**Biaxial strain in the (0001) plane needed for a given mean nearest-neighbour distance of Sb (R-3m)**

This search looks for the biaxial strain in the (0001) plane at which Sb (R-3m) has a mean nearest-neighbour distance of 2.9144 Å, within 0.0020 Å. Each run uses PBEsol in VASP. Runs are available only at -2, -1, 0, +1 and +2 %.

Starting at 0 %, the calculation gives 2.9312 Å. The last result was too high. The next setting was chosen on the side indicated by a known effect. That effect is that stretching a crystal usually moves its atoms apart. With −2 %, the value is 2.9144 Å. The target of 2.9144 Å is reached within the tolerance. The search ends here after two runs.